For AlN (wurtzite), the share of Al replaced by In is sought at which the lattice parameter a equals 3.58 Å to within 0.02 Å. Each run uses PET-OMat-S in UPET. Calculations are available only at 0, 25, 50, 75 and 100 %.

A first calculation at 75 % gives 3.46 Å.

This lies below the target, and the direction is not yet known. The second run, at 100 %, gives 3.58 Å. This meets the target: 100 %, with 3.58 Å.